Aim: among 12 crystals of space group P2_1/c, find one with a band gap of 1.3 eV, within 0.2 eV. Candidates are calculated one by one with HSE06@PBE in GPAW. The structures were relaxed beforehand with r2SCAN, a different method.

Each candidate's mean atomic mass is known beforehand and listed below.

```
candidate,mean atomic mass (u)
TaIrO4,72.86
BaSnS2,80.04
K2SnBr6,75.15
ZrSnO4,45.66
GeSe2O6,36.29
ZrSiO4,30.55
Sr2ZrHfO6,54.09
ZrGeO4,37.98
InAgBr4,90.38
CaMg2WO6,36.85
HfSe2,112.14
WO3,57.96
```

For crystals of space group P2_1/c, earlier results suggest that the band gap is mostly smaller where the mean atomic mass is higher, so the choice follows the mean atomic mass.

K2SnBr6 comes first. Its band gap is 2.9 eV. This is too high. The next candidate should have a higher mean atomic mass. InAgBr4, at 90.38 u, gives 1.5 eV. This crystal is the one the search was looking for.